At which biaxial strain in the (001) plane does the in-plane stress of ZrTiPb2O6 (I4mm) reach -2.821 GPa, within 0.300 GPa? I answer this question with calculations using PBEsol in VASP. Calculations are available only at the following settings: -1.5, -0.75, +0.75 and +1.5 %.

A first calculation at -0.75 % yields -1.637 GPa.
The search has so far produced a value that is too high. As more stretching needs more tensile stress, the setting to try next is -1.5 %. Its result is -2.999 GPa.
This meets the target of -2.821 GPa within the tolerance, which concludes the search.
If I interpolate between the runs, the value -2.821 GPa itself corresponds to about -1.402 %.